The target is a mean nearest-neighbour distance of 1.9708 Å for Y2TaNbO8 (C2), to within 0.0010 Å. Runs with PBEsol in VASP at different values of the biaxial strain in the (010) plane are used to locate it. Only the settings -2.4, -1.2, 0, +1.2 and +2.4 % were available for the runs.

The initial setting is 0 %, and it gives 1.9593 Å.
With the value too low, the choice of the next setting follows from the fact that stretching a crystal usually moves its atoms apart. Accordingly, +2.4 % is tried next, and it yields 1.9739 Å.
The target lies between the results at 0 % and +2.4 %, so the next run is at +1.2 %, between them. It gives 1.9669 Å.
The search ends without a setting inside the tolerance. The target of 1.9708 Å falls between the results for +1.2 % and +2.4 %, which are adjacent among the available settings, yet both miss it. +2.4 % comes closest, with 1.9739 Å. Interpolating linearly between the two gives an estimate of about +1.9 %.